Selecting from films that contain scandium by maximum atomic spin moment

Among 9 films that contain scandium, which reaches a maximum atomic spin moment of 0.51 μB to within 0.10 μB? Calculations with VASP at the PBE level, one crystal at a time, decide it. Earlier calculations give the density of states near the Fermi level of each candidate:

| candidate | crystal structure | film | DOS within 0.2 eV of the Fermi level (states/eV per atom) |
|---|---|---|---|
| ScHfCo2(110) | Heusler | 6.7 Å | 0.8 |
| GdScSb2(001) | – | 12 Å, Gd at the surface | 0.2 |
| La2ScFeO6(11-20) | P-6m2 | 5.7 Å | 0.2 |
| Sc2Mn3Pt5Sb5(110) | – | 11 Å, Sc at the surface | 0.3 |
| ScTaCo2(110) | P4/mmm | 8.7 Å | 0.7 |
| Lu2Sc4V3N9(10-10) | – | 8 Å, Lu at the surface | 0.4 |
| ScMnAu4(010) | C2/m | 7.2 Å | 0.6 |
| Sc4V3In2N9(10-10) | – | 8 Å, In at the surface | 0.3 |
| ScTaFeCo(110) | P4mm | 6.5 Å | 0.9 |

For films that contain scandium, earlier results mostly pair a higher density of states near the Fermi level with a smaller maximum atomic spin moment, and this guides the search.

First up is GdScSb2(001): 6.79 μB.

Too high. Next is ScTaFeCo(110), with the higher density of states near the Fermi level of 0.9 states/eV per atom, giving 0.57 μB.

The result is within tolerance, so this is the crystal sought, and the search ends after two runs.